**Looking through crystals of three elements for the target longitudinal speed of sound**

This search covers 13 crystals of three elements. The aim is a longitudinal speed of sound of 5.32 km/s, within 0.10 km/s, calculated with PET-OMAD-S in UPET, one crystal after another. The mean atomic mass is already known for every candidate:

```
candidate           mean atomic mass (u)
ZrHf4N5 (Immm)                      87.5
Zr2HfN3 (Immm)                      67.2
BeHgS2 (R3m)                        68.4
YGaN2 (Cm)                          46.7
CsYSe2 (R-3m)                       94.9
MgPb3Se4 (Pm-3m)                   120.2
B3PN2 (I-4m2)                       15.2
Y2MgSe4 (spinel)                    74.0
Nb2SiAs (P6_3/mmc)                  72.2
KNa3H4 (Pm-3m)                      14.0
HfV2Si3 (Cmmm)                      60.8
ZrHf3Si4 (Pm)                       92.4
ZrMoSi (Pnma)                       71.8
```

For crystals of three elements, earlier results link a higher mean atomic mass to a lower longitudinal speed of sound in most cases. That guides which candidate comes next. We begin the search at HfV2Si3, which yields 5.58 km/s. Since the value is too high, we try Zr2HfN3, which has a higher mean atomic mass (67.2 u). Result: 6.75 km/s. Zr2HfN3 breaks the expected trend and moves the value away from the target. We note that the mean atomic mass is not everything and continue. We need a lower value and turn to ZrHf3Si4, with a higher mean atomic mass of 92.4 u. It returns 5.33 km/s. This is the crystal we want, and the search ends.